The aim was to find the pressure at which the density of KLiI2O8 (R-3m) reached 4.1 g/cm³, within 0.1 g/cm³. This was determined by calculations with CHGNet 0.3.0 in the chgnet package. The runs were restricted to the following settings: 0, 2.5, 5 and 7.5 GPa.

Starting at 2.5 GPa, the calculation returned 3.8 g/cm³. The result up to this point was too low. Because pressure raises the density, the setting was changed to 7.5 GPa. This gave 4.3 g/cm³. From the last two runs, a linear estimate placed the target at roughly 5.5 GPa. The nearest setting available was 5 GPa, which gave 4.1 g/cm³. This was within the tolerance, and the search ended.